The aim is to find the biaxial strain in the (001) plane at which the band gap of CuAgHgI4 (P222) equals 2.89 eV to within 0.01 eV. Calculations were performed with GFN1-xTB in tblite. Within this data set, the setting takes the values -2, -1, 0, +1 and +2 % only.

The first run, at 0 %, gives 2.94 eV.

The value is too high. To determine the direction of change, a second run at +2 % was made, which gives 2.89 eV.

This meets the target within the tolerance, so the search terminates.